Among 10 crystals of space group P-4m2, one with a band gap of 2.60 eV, within 0.08 eV, is sought. Calculations use PBE in the unnamed code, one candidate per run.

Earlier calculations provide the following formation energies for the candidates.

| candidate | formation energy (eV/atom) |
|---|---|
| LaTaO4 | -2.882 |
| AlInAs2 | -0.351 |
| GaInAs2 | -0.276 |
| La2CdNiSb4 | -0.684 |
| ZnHgTeS | -0.340 |
| GeSn2C | 0.630 |
| MgZnO2 | -2.011 |
| ScTaO4 | -3.032 |
| TiAl2GaSb4 | -0.038 |
| Tl2Cd2I3Cl3 | -0.846 |

Among crystals of space group P-4m2, a higher formation energy has mostly gone with a smaller band gap in earlier results. The search uses this to choose candidates.

The search starts with ZnHgTeS: band gap is 0.00 eV.

ScTaO4 follows, chosen for its lower formation energy of -3.032 eV/atom. Result: 2.64 eV.

The target is met within the tolerance, and this crystal ends the search.